Our task is to find, among 13 tin-doped crystals, a crystal whose substitution energy equals 4.654 eV within 0.200 eV. Calculations with PBE in VASP are carried out for one candidate at a time.

Earlier calculations provide the distance to the site's neighbours for every candidate. These values are collected below.

```json
[
  {"candidate": "ZnAl4Pd", "crystal structure": "I422", "defect": "Sn-doped, cell of 24 atoms", "mean distance to neighbours (Å)": 2.8022},
  {"candidate": "AlGaIn2O6", "crystal structure": "P-6m2", "defect": "Sn-doped, cell of 40 atoms", "mean distance to neighbours (Å)": 2.0651},
  {"candidate": "MgZnO2", "crystal structure": "P-4m2", "defect": "Sn-doped, cell of 32 atoms", "mean distance to neighbours (Å)": 2.2370},
  {"candidate": "Ga2InSb2As", "crystal structure": "P3m1", "defect": "Sn-doped, cell of 24 atoms", "mean distance to neighbours (Å)": 2.7530},
  {"candidate": "TaNbO5", "crystal structure": "Cm", "defect": "Sn-doped, cell of 28 atoms", "mean distance to neighbours (Å)": 2.0778},
  {"candidate": "Al8Cu2PtIr", "crystal structure": "C222", "defect": "Sn-doped, cell of 36 atoms", "mean distance to neighbours (Å)": 3.0506},
  {"candidate": "TaNbB2O8", "crystal structure": "I-4m2", "defect": "Sn-doped, cell of 48 atoms", "mean distance to neighbours (Å)": 2.1467},
  {"candidate": "AlFe2BiO6", "crystal structure": "R3", "defect": "Sn-doped, cell of 40 atoms", "mean distance to neighbours (Å)": 2.0947},
  {"candidate": "AlGaPN", "crystal structure": "R3m", "defect": "Sn-doped, cell of 28 atoms", "mean distance to neighbours (Å)": 2.3443},
  {"candidate": "NaLiNb2O6", "crystal structure": "R3", "defect": "Sn-doped, cell of 40 atoms", "mean distance to neighbours (Å)": 2.0561},
  {"candidate": "ScAlAs2", "crystal structure": "R-3m", "defect": "Sn-doped, cell of 28 atoms", "mean distance to neighbours (Å)": 2.8366},
  {"candidate": "Ga4PN3", "crystal structure": "P3m1", "defect": "Sn-doped, cell of 32 atoms", "mean distance to neighbours (Å)": 2.5796},
  {"candidate": "ZrHfAl4C5", "crystal structure": "R3m", "defect": "Sn-doped, cell of 33 atoms", "mean distance to neighbours (Å)": 2.1520}
]
```

Among tin-doped crystals, a larger distance to the site's neighbours has mostly gone together with a lower substitution energy in earlier results. We use this tendency to choose among the candidates.

1. For Sn-doped ZnAl4Pd, the first candidate, the substitution energy is found to be 1.207 eV.
2. The value lies below the target, which points to a crystal with a smaller distance to the site's neighbours. For Sn-doped MgZnO2, with 2.2370 Å, the result is 1.607 eV.
3. The result falls short of the target. We therefore turn to Sn-doped NaLiNb2O6, whose distance to the site's neighbours is smaller at 2.0561 Å, and obtain 6.302 eV.
4. A straight line through the last two results puts the target at a distance to the site's neighbours of about 2.1196 Å. Of the remaining candidates, Sn-doped AlFe2BiO6 comes nearest (2.0947 Å), and it gives -0.282 eV.
5. As the result is too low, we proceed to Sn-doped AlGaIn2O6, whose distance to the site's neighbours of 2.0651 Å is smaller. The calculation gives 4.590 eV.

This crystal is therefore the one sought, and the search ends here.